For Hf3V2N5 (R-3m), we search for the strain along [0001] under uniaxial stress that gives a density of 11.08 g/cm³ within 0.01 g/cm³, using MACE-MPA-0 in MACE. The data set contains runs at 0, +1, +2 and +3 % only.

Starting at 0 %, the calculation gives 11.16 g/cm³. The current value is too high, and stretching a crystal usually lowers its density. The search therefore continues with +1 %, where it finds 11.12 g/cm³.

A linear estimate from the last two runs puts the target near +2.0 %. We run at +2 %, the closest setting available, and obtain 11.08 g/cm³. With this result inside the tolerance, the search is complete.